Here the goal is a minimum direct gap of 10.8 eV, to within 0.2 eV, among 9 crystals that contain nitrogen. I did the calculations one by one with HSE06@PBE in GPAW 26.7.0. The crystal structures come from a prior LDA relaxation.

For each candidate I already had the mean atomic mass, shown in this table.

```
candidate    structure  mean atomic mass (u)
In5BN6            P31m                 55.75
GaAlN2           P-4m2                 31.18
AlBN2             P3m1                 16.45
AlGaIn4N6         P3m1                 53.34
Si2GeN4            R3m                 26.40
BN         zinc blende                 12.41
Mg2SiSnN4          I-4                 31.43
Hf2GeN4         P2_1/m                 69.38
Hf3N4            Fd-3m                 84.50
```

For crystals that contain nitrogen, earlier results show that those with a higher mean atomic mass mostly have a smaller minimum direct gap, so I used that to guide the choice.

1. First I calculated AlGaIn4N6 and got 1.3 eV.
2. To bring the value up, BN is chosen for its lower mean atomic mass (12.41 u). Result: 10.7 eV.

This crystal is the one I was searching for.